Finding the strain along [001] under uniaxial stress that gives Na2Te (antifluorite) the volume per atom we want

This example shows how to search for the strain along [001] under uniaxial stress that brings the volume per atom of Na2Te (antifluorite) to 31.403 Å³, within 0.030 Å³. Each run is an r2SCAN calculation in VASP 6.6.1. We are limited to a fixed set of settings here, namely -3, -2, -1 and 0 %, so no other values can be chosen.

Starting at 0 %, we obtain 31.962 Å³. At the moment the value is too high. It helps to recall that stretching a crystal usually gives it more volume. Following this, we choose −1 %, and the result is 31.776 Å³. Using a linear estimate based on the last two runs, the target should lie at about −3.0 %. We try −3 %, the nearest available setting, which gives 31.405 Å³. This lies within the tolerance, so the search is finished after three runs.